We search 9 scandium vacancies for one with a defect formation energy of 1.479 eV to within 0.200 eV, computing each candidate in turn with MACE-MPA-0 in MACE 0.3.16. Below, each candidate is given with its outward shift of the neighbours from prior calculations.

| candidate | crystal structure | defect | mean outward shift of neighbours (Å) |
|---|---|---|---|
| ScSb | rock salt | Sc vacancy, cell of 31 atoms | −0.049 |
| Y2Sc3N5 | C2/m | Sc vacancy (site 1 of 2), cell of 29 atoms | 0.212 |
| Sc2AlN3 | Cmcm | Sc vacancy (site 1 of 2), cell of 23 atoms | 0.091 |
| SrSc2ZrO6 | Pmc2_1 | Sc vacancy, cell of 39 atoms | 0.255 |
| ScTaInC | P-6m2 | Sc vacancy, cell of 31 atoms | 0.076 |
| Sc2Al3InN6 | Amm2 | Sc vacancy (site 1 of 2), cell of 23 atoms | 0.104 |
| ScAl3N4 | Pmm2 | Sc vacancy, cell of 31 atoms | 0.224 |
| Sc4Se3S3 | – | Sc vacancy (site 2 of 2), sheet, cell of 19 atoms | 0.360 |
| Sc3AlGaN5 | Cm | Sc vacancy (site 2 of 3), cell of 29 atoms | 0.131 |

For scandium vacancies, a higher defect formation energy has mostly been found together with a larger outward shift of the neighbours, and the selection relies on this.

1. For the Sc vacancy in ScTaInC, the first candidate, the defect formation energy comes out as 3.539 eV.
2. The result exceeds the target. We turn to the Sc vacancy in ScSb, whose outward shift of the neighbours is smaller at −0.049 Å, and obtain 1.462 eV.

With the target of 1.479 eV met, this crystal is the one sought, found after two runs.